The task is to find the biaxial strain in the (0001) plane at which SnS2 (CdI2 type) has an in-plane stress of 1.4 GPa, to within 0.3 GPa. The calculations use MACE-MPA-0+D3(BJ) in MACE. Only the following settings are available for runs: -1.6, -0.8, +0.8 and +1.6 %.

The run at -1.6 % comes first and gives -3.1 GPa. The value so far is too low. Since more stretching needs more tensile stress, the next setting should be -0.8 %. The run at -0.8 % gives -1.5 GPa. Drawing a straight line through the last two results, we expect the target near +0.65 %. We run at +0.8 %, the closest setting available, and obtain 1.4 GPa. This result is close enough to the target of 1.4 GPa, and we stop here after three runs.